# Finding the biaxial strain in the (111) plane that gives ScGa3 (Cu3Au type) a chosen mean nearest-neighbour distance

We want to know at which biaxial strain in the (111) plane the mean nearest-neighbour distance of ScGa3 (Cu3Au type) reaches 2.8931 Å, within 0.0030 Å. We answer this with PBE calculations in GPAW 26.7.0. Runs are available at -2.25, -1.5, -0.75 and 0 % and at no other settings.

We begin at -1.5 % and obtain 2.8725 Å. The value obtained so far is too low. Since stretching a crystal usually moves its atoms apart, the next run uses 0 %, which gives 2.9161 Å. A straight line through the last two runs reaches the target at about -0.79 %. The nearest available setting is -0.75 %, which gives 2.8943 Å. So -0.75 % is the setting we were looking for. It gives 2.8943 Å, close enough to 2.8931 Å.